## Finding a wanted maximum atomic spin moment among sheets that contain iron

I sought, among 14 sheets that contain iron, a crystal with a maximum atomic spin moment of 2.26 μB within 0.10 μB. The maximum atomic spin moment was computed with PBEsol in the unnamed plane-wave code, one candidate at a time.

Earlier calculations provide the mean nearest-neighbour distance of every candidate, and I collect them here.

```
candidate   mean nearest-neighbour distance (Å)
FeNiO4                                    1.855
FeClO                                     2.035
FeCl2                                     2.424
MnFePBr                                   2.288
Li3Ga2FeS6                                2.316
CdFePBr                                   2.449
CdFeBr4                                   2.623
Fe2TeSe                                   2.405
MnFeCl4                                   2.452
MnFeBr4                                   2.601
CrFeBr4                                   2.560
MnFeI4                                    2.800
FeBrCl                                    2.473
ZnFePBr                                   2.369
```

My choice is guided by earlier results for sheets that contain iron, in which those with a larger mean nearest-neighbour distance mostly also show a larger maximum atomic spin moment.

A first calculation, for CrFeBr4, gives 3.29 μB. This is too high, so I turned to a crystal with a smaller mean nearest-neighbour distance: MnFePBr, whose mean nearest-neighbour distance is 2.288 Å. It gives 2.28 μB. This crystal is the one sought, and two runs were enough to find it.